The aim is a crystal with a longitudinal speed of sound of 3.94 km/s, within 0.20 km/s, chosen from 10 crystals that contain lanthanum. Candidates are calculated one by one with SevenNet-l3i5 in SevenNet.

Earlier calculations give me the mean nearest-neighbour distance for each candidate, as follows.

| candidate | mean nearest-neighbour distance (Å) |
|---|---|
| LaCr2B6 (Immm) | 1.977 |
| LaYSi2O7 (C2/m) | 1.769 |
| La2AsO2 (I4/mmm) | 2.584 |
| Ca3La3Pb2 (R-3m) | 3.588 |
| LaTaS2O2 (R-3m) | 2.440 |
| La2SeSO2 (Cmc2_1) | 2.350 |
| La3Pd2 (R-3) | 3.008 |
| LaTi2SbO6 (Cm) | 2.033 |
| KLaZr2O6 (P4/mmm) | 2.250 |
| ThLaPt4Si4 (Cmmm) | 2.615 |

Earlier results tell me that, for crystals that contain lanthanum, the longitudinal speed of sound mostly goes down when the mean nearest-neighbour distance goes up. This guides which candidate I try next.

1. To begin, I calculate LaCr2B6 and obtain a longitudinal speed of sound of 8.22 km/s.
2. Since the value lies above the target, I choose a crystal with a larger mean nearest-neighbour distance. This is La3Pd2 (3.008 Å), which gives 2.57 km/s.
3. From a linear estimate based on the last two results, the target should lie near a mean nearest-neighbour distance of 2.758 Å. The closest remaining candidate is ThLaPt4Si4 (2.615 Å). It gives 4.14 km/s.

This is near enough to 3.94 km/s, and I take this crystal as the one sought.